# Dependence of the density of LaYAl2O6 (I-42m) on biaxial strain in the (001) plane

The question is at which biaxial strain in the (001) plane the density of LaYAl2O6 (I-42m) reaches 5.979 g/cm³, within 0.010 g/cm³. Calculations with MACE-MPA-0 in MACE answer it. Calculations are available only at -3.6, -2.4, -1.2 and 0 %, so the answer must be chosen from these settings.

Starting at 0 % gives 5.812 g/cm³.

Because stretching a crystal usually lowers its density, a value that is too low calls for a move to -2.4 %. That setting gives 5.985 g/cm³. This meets the target of 5.979 g/cm³ within the tolerance, and no further runs are needed.